Search among crystals of space group P4/mmm that contain boron for a crystal with a specified volume per atom

Among 12 crystals of space group P4/mmm that contain boron, the aim was to find one with a volume per atom of 12.78 Å³ within 0.40 Å³. The volume per atom was calculated for one candidate at a time with PBEsol in VASP. For all candidates, the mean atomic mass had been determined previously. The values are listed below.

```
candidate  mean atomic mass (u)
Sc6AlB2Sb                  44.0
TiTaB2                     62.6
Sc6SnB2Sb                  53.2
Mn3BN3                     31.1
HfTaB2                     95.3
Zn3BN3                     35.6
TaNbB2                     73.9
ScBN2                      20.9
ZrTaB2                     73.4
LaCd2Ru2B                  96.1
Co3BN3                     32.8
Mg3BN3                     18.0
```

Candidates were selected using the trend found earlier for crystals of space group P4/mmm that contain boron: a higher mean atomic mass mostly came with a larger volume per atom. Starting with Co3BN3, we obtained 8.35 Å³. The result was too low, so a crystal with a higher mean atomic mass was chosen next: TiTaB2, with a mean atomic mass of 62.6 u. It gave 11.60 Å³. According to a linear estimate, the target corresponded to a mean atomic mass of about 73.4 u. The next candidate was ZrTaB2 (73.4 u), which gave 12.93 Å³. This matched the target of 12.78 Å³ within the tolerance, so this crystal was the one being looked for.